**Identifying a crystal with a required density among crystals of space group Immm**

Which of 9 crystals of space group Immm has a density of 5.294 g/cm³ within 0.300 g/cm³? To answer this, candidates were calculated one after another using BEEF-vdW as implemented in VASP. For all candidates, the mean atomic mass is available beforehand, as listed below.

```
candidate	mean atomic mass (u)
Sc2TaN3O	47.0
VCo2	56.3
Lu2TaN3O	84.1
Hf3CN2	95.9
Ti3CN2	30.6
TaAl2N3O	41.8
La2TaN3O	73.8
VPt2	147.0
Zr3CN2	52.3
```

Among crystals of space group Immm, a higher mean atomic mass has in earlier results mostly gone with a higher density. The selection of candidates was guided accordingly.

1. Starting with TaAl2N3O, the calculated density is 5.622 g/cm³.
2. As the result exceeds the target, we turned to Ti3CN2, whose mean atomic mass is lower (30.6 u). The calculated value is 5.181 g/cm³.

This crystal is therefore the one sought, and the search ends here.